### Locating the biaxial strain in the (001) plane at which Cs2Au2Br5Cl (Fmm2) attains a prescribed density

The question here is at which biaxial strain in the (001) plane the density of Cs2Au2Br5Cl (Fmm2) reaches 4.811 g/cm³, within 0.020 g/cm³, and calculations with PET-OMat-S in UPET are used to answer it. Only the settings -3, -1.5, 0, +1.5 and +3 % are open to calculation, which means that the value in question has to be located within this fixed set.

Starting at 0 %, one obtains 4.935 g/cm³.

It is known that stretching a crystal usually lowers its density. With the current value too high, this fixes the side on which the search must continue, and the run with +1.5 % returned 4.812 g/cm³.

The value is within the tolerance, so the search stops at this point.